Band gap among crystals that contain barium

Question: which of 8 crystals that contain barium has a band gap of 1.892 eV, within 0.100 eV? The band gap is calculated with PBE0 in PySCF, one candidate at a time. The geometries come from an earlier relaxation with PBEsol.

Candidates and their known mean atomic mass:

```
candidate         structure  mean atomic mass (u)
BaSnS2                 R-3m                  80.0
BaTiO3     cubic perovskite                  46.6
BaTe              rock salt                 132.5
BaTiO3                 Amm2                  46.6
BaTiSe3                P3m1                  84.4
BaLiAs                P-6m2                  73.1
BaSnO3     cubic perovskite                  60.8
BaTiO3                  R3m                  46.6
```

Earlier data on crystals that contain barium help here. Those with a higher mean atomic mass tend to have a smaller band gap. So the mean atomic mass points to the next candidate.

First candidate: BaSnO3, giving 2.816 eV. Too high. Next comes a crystal with a higher mean atomic mass, BaTiSe3 (84.4 u). Result: 1.880 eV. This crystal matches the target 1.892 eV. The search stops after two runs.